Question: at which strain along [11-20] under uniaxial stress does the volume per atom of YB2 (P6/mmm) reach 11.592 Å³, within 0.010 Å³? We answer it with calculations using PBEsol in SIESTA 5.4.2. The available settings are -3, -2, -1 and 0 %. There are no runs at any other setting.

At 0 %, the result is 11.854 Å³. Current value: too high. The physics says that stretching a crystal usually gives it more volume, so the next setting is −1 %, and it yields 11.767 Å³. A linear estimate from the last two runs gives about −3.0 %. The closest available setting is −3 %, and it gives 11.596 Å³. That meets the target of 11.592 Å³ within the tolerance, which ends the search.

Written out in one place, the runs above in the order they were made:

```
strain (%)  volume per atom (Å³)
0                         11.854
−1                        11.767
−3                        11.596
```